## Exercise: setting the mean nearest-neighbour distance of SrCaSi (Pnma) by changing the biaxial strain in the (001) plane

Using PET-MAD-S 1.6 in UPET 0.3.1, we search for the biaxial strain in the (001) plane at which the mean nearest-neighbour distance of SrCaSi (Pnma) equals 3.1166 Å within 0.0007 Å. The available runs cover -1, 0, +1 and +2 %, and no other settings.

Starting at 0 %, we obtain 3.1064 Å.
We move to +1 %, since the value so far is too low and stretching a crystal usually moves its atoms apart. This run gives 3.1110 Å.
The linear estimate from the last two runs is about +2.2 %. Of the available settings, +2 % is nearest. It gives 3.1164 Å.
This lies within the tolerance of the target, so no further runs are needed.